We search for the strain along [010] under uniaxial stress that sets the volume per atom of TaNbN2 (Pmma) to 10.72 Å³ within 0.01 Å³. Each run uses PBE in Quantum ESPRESSO. Calculations are available only at -1, -0.5, 0, +0.5 and +1 %.

The first run, at -0.5 %, gives 10.69 Å³. The result to date is too low. The next step follows from the fact that stretching a crystal usually gives it more volume. Setting +0.5 % gives 10.75 Å³.

A straight line through the last two runs reaches the target near 0.00 %. The nearest available setting is 0 %. It gives 10.72 Å³. This is within the tolerance, so no further run is needed.